**Adjusting biaxial strain in the (100) plane to reach a target mean nearest-neighbour distance in Cu2ZnSnSe4 (I-4)**

For Cu2ZnSnSe4 (I-4), the biaxial strain in the (100) plane is sought at which the mean nearest-neighbour distance equals 2.4284 Å to within 0.0009 Å. The calculations employ PBEsol and were run in GPAW. Runs are possible at 0, +1, +2 and +3 % and at no other settings.

The initial run was made at 0 % and produced 2.4231 Å. The value obtained so far is too low. Since stretching a crystal usually moves its atoms apart, the next run was made at +2 %, which gives 2.4347 Å. On a straight-line estimate through the last two results, the target lies at about +0.9 %. The next run was therefore made at +1 %, the nearest possible setting, and gave 2.4287 Å. This lies within the tolerance of the target, and the search is concluded after three runs.